Volume per atom of BaLiTeF (P4/nmm) as a function of biaxial strain in the (110) plane

For BaLiTeF (P4/nmm), the question is which biaxial strain in the (110) plane gives a volume per atom of 23.55 Å³ within 0.03 Å³. Each run is a PBEsol calculation in Quantum ESPRESSO 7.5. The answer is limited to the computed settings, which are -2.4, -1.6, -0.8 and 0 %.

Starting at 0 %, the run gives 23.98 Å³. The last result is too high. As stretching a crystal usually gives it more volume, the next candidate is -1.6 %, whose run gives 23.54 Å³. With this run the target of 23.55 Å³ is reached within the tolerance, after two runs in all.